# Finding a crystal with the right basal-plane phonon-limited hole mobility at 300 K among crystals that contain aluminium

Which of 15 crystals that contain aluminium has a basal-plane phonon-limited hole mobility at 300 K of 173.36 cm²/(V s), within 20.00 cm²/(V s)? We calculate the basal-plane phonon-limited hole mobility at 300 K with r2SCAN in VASP, one candidate at a time. For the mobility, the bands were fitted to HSE06 in VASP, and the electron–phonon couplings come from a GGA in Quantum ESPRESSO. The following table collects the band gap of each candidate from earlier calculations.

```
candidate           band gap (eV)
Al2InSb3 (I-4m2)            1.230
Al2GaSb3 (I-4m2)            1.044
Al2GaInN4 (R3m)             1.434
Al2InAs3 (P3m1)             1.375
Al2GaP3 (I-4m2)             1.908
AlAgSe2 (P-4m2)             1.305
AlAgTe2 (P-4m2)             1.056
AlGa2InP4 (P-42m)           1.784
AlGa2InAs4 (P-4m2)          0.871
AlAgS2 (P-4m2)              2.089
Al2GaAs3 (I-4m2)            1.742
AlGeP (P3m1)                0.982
AlGa2P3 (I-4m2)             1.908
Al2CO (I-42d)               2.299
AlAs (P4_2/mnm)             1.784
```

For crystals that contain aluminium, earlier results suggest that a larger band gap usually goes with a lower basal-plane phonon-limited hole mobility at 300 K. This helps us decide which candidate to try. Starting with AlAgS2, we get a basal-plane phonon-limited hole mobility at 300 K of 11.25 cm²/(V s). To bring the value up toward the target, we try AlGa2InP4, with a smaller band gap of 1.784 eV. The result is 157.76 cm²/(V s). We are now close enough to the target of 173.36 cm²/(V s), and this crystal is the one we wanted.